## Screening films that contain barium for a target ionisation energy

We search 12 films that contain barium for an ionisation energy of 4.955 eV, within 0.080 eV. One candidate is calculated at a time, with PBE in GPAW. For each candidate, the band gap is known from earlier calculations. The table shows these values.

| candidate | crystal structure | film | band gap (eV) |
|---|---|---|---|
| BaCO3(11-20) | R3m | 10.8 Å | 3.883 |
| Ba3SrBi2(100) | Immm | 5.3 Å | 0.190 |
| BaMg2Sb2(10-11) | P-3m1 | 7.4 Å | 0.939 |
| BaAl2Si2(010) | Pnma | 4.3 Å | 0.445 |
| BaCdSbF(100) | P4/nmm | 7.0 Å | 0.458 |
| BaGaCuP2(100) | I-4m2 | 7.9 Å | 0.266 |
| BaBrCl(100) | P4/nmm | 7.4 Å | 4.720 |
| BaSrZrHfO6(100) | I-4 | 5.9 Å | 3.492 |
| BaAl2P2(11-20) | P6_3/mmc | 7.9 Å | 0.512 |
| BaSrH4(101) | P4/mmm | 14.1 Å | 1.252 |
| BaPSe3(010) | P2_1/c | 8.1 Å | 0.150 |
| BaS2(100) | Cmmm | 8.6 Å | 0.975 |

For films that contain barium, earlier results link the two properties. Those with a larger band gap mostly have a higher ionisation energy. The next candidate is chosen on this basis.

We start with BaGaCuP2(100). It gives 3.710 eV.

This falls short. The next candidate, BaSrH4(101), has a larger band gap of 1.252 eV. Its result is 4.029 eV.

A straight line through the last two results points to a band gap of about 4.114 eV. So BaCO3(11-20), with 3.883 eV, is next. This gives 5.105 eV.

The last two results give a linear estimate: a band gap of about 3.516 eV. Of the candidates left, BaSrZrHfO6(100) is closest, at 3.492 eV. It gives 4.925 eV.

This is the one that was looked for. The search stops after four runs.